## Looking for a target effective electron mass among crystals that contain nitrogen

Take 14 crystals that contain nitrogen. We're looking for an effective electron mass of 0.31 mₑ, to within 0.01 mₑ. We compute one candidate at a time, with PBEsol in VASP.

Here is what earlier calculations give for the minimum direct gap of each candidate.

```json
[
  {"candidate": "YScGaN3", "structure": "I4mm", "minimum direct gap (eV)": 0.60},
  {"candidate": "Sc4GaInN6", "structure": "C2/m", "minimum direct gap (eV)": 1.50},
  {"candidate": "Y2AlN3", "structure": "R3", "minimum direct gap (eV)": 2.46},
  {"candidate": "Y2Sc5InN8", "structure": "C222", "minimum direct gap (eV)": 0.39},
  {"candidate": "MgSiN2", "structure": "R3m", "minimum direct gap (eV)": 1.52},
  {"candidate": "YSc2GaN4", "structure": "I4/mmm", "minimum direct gap (eV)": 0.42},
  {"candidate": "HfSn5N8", "structure": "I-4", "minimum direct gap (eV)": 0.36},
  {"candidate": "ScAl2Ga3N6", "structure": "P-4m2", "minimum direct gap (eV)": 2.48},
  {"candidate": "YSc4Al2N7", "structure": "Cm", "minimum direct gap (eV)": 1.02},
  {"candidate": "HfSi3Ge2N8", "structure": "Cm", "minimum direct gap (eV)": 1.51},
  {"candidate": "KLi3H8N4", "structure": "I-4", "minimum direct gap (eV)": 2.35},
  {"candidate": "Y2AlGa2N5", "structure": "R-3m", "minimum direct gap (eV)": 1.45},
  {"candidate": "Si3N4", "structure": "I-43d", "minimum direct gap (eV)": 4.13},
  {"candidate": "YSc2InN4", "structure": "I-4m2", "minimum direct gap (eV)": 0.67}
]
```

For crystals that contain nitrogen, a larger minimum direct gap mostly goes with a larger effective electron mass. That is what earlier results show. So it guides our choice.

1. We start with MgSiN2. Its effective electron mass comes out at 0.27 mₑ.
2. The value is too low, so we move to a larger minimum direct gap. We take Y2AlN3 (2.46 eV) and get 0.31 mₑ.

So this is the crystal we were looking for.